Which of 14 crystals that contain tellurium has a band gap of 1.85 eV, within 0.10 eV? To answer this, the band gap is calculated for one candidate at a time with B3LYP in VASP 6.6.1. The geometries come from an earlier relaxation with PBE. Each candidate's mean atomic mass, known beforehand, is given in the following table.

| candidate | structure | mean atomic mass (u) |
|---|---|---|
| CeTeO | half-Heusler | 94.6 |
| Sc2GeTe4 | I-4m2 | 96.1 |
| Cd3Te2S | I-4m2 | 104.1 |
| Mg3Te2S | I-4m2 | 60.0 |
| CdTe | zinc blende | 120.0 |
| ZnCdTe2 | P-4m2 | 108.2 |
| Sc2GeTe2Se2 | Imm2 | 82.2 |
| Na2TeO | P31m | 47.4 |
| Cd3TeSeS | P3m1 | 96.0 |
| ZnCdTeSe | I-4m2 | 96.1 |
| HgCdTe2 | P-4m2 | 142.1 |
| Mg4Te3Se | Cm | 69.9 |
| GeSnBi2Sb2Te8 | P2 | 133.8 |
| MgTe | rock salt | 76.0 |

Previous results show a trend within crystals that contain tellurium: a higher mean atomic mass mostly goes with a smaller band gap. The search uses this to choose. Calculation begins with Mg3Te2S, which gives 3.33 eV. Too high a result leads to ZnCdTe2, a candidate with a higher mean atomic mass (108.2 u). The calculation gives 1.91 eV. Since its value falls within the tolerance, this crystal is the one sought.